Among 11 crystals that contain aluminium, a crystal with a density of states near the Fermi level of 0.089 states/eV per atom within 0.020 states/eV per atom is sought. The candidates are calculated one after another with revPBE in ABINIT 10.8.3. The calculations were carried out on structures that had already been relaxed with PBEsol. The following table gives the mean atomic mass of every candidate, which is known in advance.

| candidate | structure | mean atomic mass (u) |
|---|---|---|
| AlInO2 | R-3m | 43 |
| TiTaAl2 | Pmmm | 71 |
| Al3Mo | I4/mmm | 44 |
| AlHgO2 | R-3m | 65 |
| Zr4Al2CN | P-3m1 | 56 |
| AlC2N | Pmm2 | 16 |
| TiAl2W | Pmmm | 71 |
| AlGaAuP3 | P3m1 | 64 |
| Al3Cu | R-3m | 36 |
| Al3W | I4/mmm | 66 |
| AlW2 | Fmmm | 132 |

Earlier results indicate that, within crystals that contain aluminium, the density of states near the Fermi level mostly rises with the mean atomic mass: those with a higher mean atomic mass have a higher density of states near the Fermi level. The search was directed on this basis. The first candidate is AlGaAuP3, for which a density of states near the Fermi level of 0.326 states/eV per atom is obtained. To lower the result, a crystal with a lower mean atomic mass is selected: AlInO2 (43 u). Its calculation yields 0.109 states/eV per atom. The target of 0.089 states/eV per atom is reached within the tolerance, and the search was completed after two runs with this crystal.